Calculations with PBE in VASP 6.6.1 are used to find the strain along [001] under uniaxial stress at which the uniaxial stress of MnAlFeSb (P2_1) equals 4.12 GPa to within 0.50 GPa. Only the settings -3, -1.5, +1.5 and +3 % were available for the runs.

At -3 %, the first run yields -5.24 GPa. It is known that more stretching needs more tensile stress. With the present value too low, the next run therefore uses +1.5 %, which yields 2.17 GPa.

From a straight line through the last two points, about +2.7 % should reach the target. Running at the nearest setting, +3 %, gives 3.91 GPa. Since this result is close enough to the target of 4.12 GPa, the search ends.